**Setting the thickness of a film with (001) faces to reach a wanted minimum direct gap for CsCl (rock salt)**

Here is a search problem. For CsCl (rock salt), at which thickness of a film with (001) faces does the minimum direct gap come to 5.911 eV within 0.020 eV? The runs use HSE06@PBE in GPAW 26.7.0. The structures used here were relaxed beforehand with PBEsol. Only the settings 3.4, 6.9, 10.3 and 13.8 Å are open to us, so we work with these.

The first run, at 13.8 Å, gives 5.967 eV. We began at one end of the range and got a value above the target. The search can only continue in one direction now. Trying 6.9 Å gives 5.899 eV. We are within the tolerance now, and the search stops.